The search looked for a formation energy of -0.5351 eV/atom, within 0.0400 eV/atom, among 11 crystals that contain selenium. Each candidate was calculated in turn in SevenNet 0.13.0 at the SevenNet-0+D3(BJ) level. Values of mean nearest-neighbour distance from earlier calculations were available for all candidates and are given below.

| candidate | mean nearest-neighbour distance (Å) |
|---|---|
| Ga2In2Se3S (P3m1) | 2.536 |
| MoSeS (R3m) | 2.452 |
| MgMnSe2 (P-4m2) | 2.536 |
| ZrHfSe4 (I4_1/a) | 2.700 |
| Sn2Se3S (C2/m) | 2.684 |
| Sc2Sb2Te5Se (R3m) | 2.896 |
| Ga4TeSe3 (P2/m) | 2.474 |
| BaMgSe2O7 (Ama2) | 1.862 |
| In2Sb2Te5Se (R3m) | 2.965 |
| Sb2As2Te3Se3 (Cm) | 2.792 |
| Bi2SeO2 (I4/mmm) | 2.514 |

For crystals that contain selenium, earlier results indicated that the formation energy was mostly higher where the mean nearest-neighbour distance was larger. This rule guided the search.

1. The calculation for Bi2SeO2, the starting candidate, gave -1.1131 eV/atom.
2. Since the value fell short of the target, the next candidate was In2Sb2Te5Se, with a larger mean nearest-neighbour distance of 2.965 Å. Its result was -0.2620 eV/atom.
3. A linear estimate from the last two results placed the target near a mean nearest-neighbour distance of 2.820 Å. The closest candidate left was Sb2As2Te3Se3, with 2.792 Å, which gave -0.1386 eV/atom.
4. Contrary to the rule of thumb, Sb2As2Te3Se3 gave a value further from the target. The mean nearest-neighbour distance alone did not decide the outcome. Since the value exceeded the target, the next candidate was Ga2In2Se3S, with a smaller mean nearest-neighbour distance of 2.536 Å. Its result was -0.5365 eV/atom.

This crystal matched the target of -0.5351 eV/atom, and the search was ended after four runs.